Search over biaxial strain in the (001) plane for the volume per atom of MnCoAs4 (P2/m)

Looking for the biaxial strain in the (001) plane that gives MnCoAs4 (P2/m) a volume per atom of 15.90 Å³ (within 0.02 Å³). Using SevenNet-0 in SevenNet. Settings are limited to -1, 0, +1 and +2 %. Other values cannot be run.

At 0 % the value is 15.70 Å³. The result is too low. From physics, stretching a crystal usually gives it more volume. So the search goes to +2 %. It gives 15.91 Å³. The result is within the tolerance. The search is finished after two runs.